At what biaxial strain in its plane does HfSn3Se6S2 (single layer) get an electron affinity of 5.73 eV, within 0.01 eV? Calculations with PBE in SIESTA answer that. The crystal structures had been relaxed with PBEsol before these calculations. Keep in mind that calculations could only be done for -1.5, -0.75, 0, +0.75 and +1.5 %.

At 0 %, the first calculation comes out at 5.64 eV. To see which way to go from a value that is too low, a second run at +0.75 % is needed. It gives 5.69 eV. Linearly, the last two runs point to about +1.35 %. I used +1.5 %, the nearest setting, and got 5.73 eV. That matches 5.73 eV within tolerance, so the search is done.